Here the share of Si replaced by Ge is varied until the mean nearest-neighbour distance of WSi2 (I4/mmm) lies within 0.003 Å of 2.607 Å. Every run uses HSE06 and the unnamed program. The settings at which a run can be made are 0, 25, 50, 75 and 100 %, and none besides.

We begin at 0 % and obtain 2.581 Å. With the first run made at a limit of the range and its value too low, settings on only one side are left for consideration. 50 % is selected next. The result is 2.613 Å.

The runs at 0 % and 50 % bracket the target. A run at 25 %, inside that interval, yields 2.596 Å. Between 25 % and 50 % there are no further settings, and although their results straddle 2.607 Å, neither is close enough. We report 50 % as the closest, at 2.613 Å. Drawing a straight line between the two results, the target would be met at about 41 %.